### Locating the pressure at which PbSe (rock salt) reached the desired longitudinal speed of sound

The search concerned PbSe (rock salt): at which pressure would its longitudinal speed of sound be 3.728 km/s, within 0.020 km/s? It was carried out with PBEsol in VASP 6.6.1. Only the settings 0, 2, 4 and 6 GPa were open to calculation.

The value obtained in the first run, at 0 GPa, was 3.358 km/s.
The opening run sat at the limit of the available settings and fell short of the target. With every remaining setting lying on one side, 4 GPa followed and gave 3.604 km/s.
A linear estimate from the last two runs placed the target near 6.0 GPa. The run was made at the nearest available setting, 6 GPa, and gave 3.723 km/s.
Since the value was within the tolerance, the search concluded, having required three runs in all.

The entries in the table below follow the sequence in which the calculations were performed.

| pressure (GPa) | longitudinal speed of sound (km/s) |
|---|---|
| 0 | 3.358 |
| 4 | 3.604 |
| 6 | 3.723 |